This section determines the biaxial strain in the (0001) plane for which the in-plane stress of CrMoCN (P3m1) is −16.21 GPa within 1.00 GPa. All runs use r2SCAN+rVV10 in VASP. Runs are available at -2, -1, +1 and +2 % and at no intermediate or further settings.

The first run, at −1 %, gives −7.46 GPa. It is known that more stretching needs more tensile stress. With the current value too high, this points to −2 % as the next setting. The run gave −15.51 GPa. This is sufficiently close to the target of −16.21 GPa, so the search ends after two runs.